The aim was to find the biaxial strain in the (0001) plane that brings the volume per atom of Lu (hcp) to 28.436 Å³, within 0.070 Å³. I calculated it with PBEsol in VASP 6.6.1. Calculations are possible at 0, +1, +2 and +3 % only, and at no other setting.

I started at 0 %, which gives 27.525 Å³. The current value is too low. From physics, stretching a crystal usually gives it more volume. The next setting is therefore +1 %, and there the value is 27.959 Å³.

The linear estimate from the last two runs is about +2.1 %. I used +2 %, the nearest setting available, and it gives 28.405 Å³. The result meets the target of 28.436 Å³ within the tolerance, so the search ends after three runs.